Effect of strain along [001] under uniaxial stress on the transverse strain of ZrHf3O8 (Amm2)

At which strain along [001] under uniaxial stress does the transverse strain of ZrHf3O8 (Amm2) reach 0.11 %, within 0.02 %? Calculations with r2SCAN in VASP 6.6.1 answer this question. Calculations can only be run at -2, -1, +1 and +2 %.

The first run, at +2 %, gives -0.20 %. Because a crystal that is stretched in one direction usually shrinks across it, a value that is too low calls for a move toward -1 %. The run there gives 0.11 %. Since the result falls within the tolerance of the target, the search ends.